Calculations with PET-MAD-S 1.6 in UPET are used to locate the biaxial strain in the (100) plane at which the mean nearest-neighbour distance of AlB5N6 (Cm) equals 1.569 Å to within 0.001 Å. Runs are available only at -3.6, -2.4, -1.2 and 0 %.

A first calculation at 0 % yields 1.578 Å. The current value is too high, and stretching a crystal usually moves its atoms apart. This points to -2.4 % as the next setting. It gives 1.559 Å.

A linear estimate from the last two runs puts the target near -1.1 %. The closest setting available is -1.2 %, and it yields 1.569 Å. This meets the target of 1.569 Å within the allowed deviation. No further runs are needed.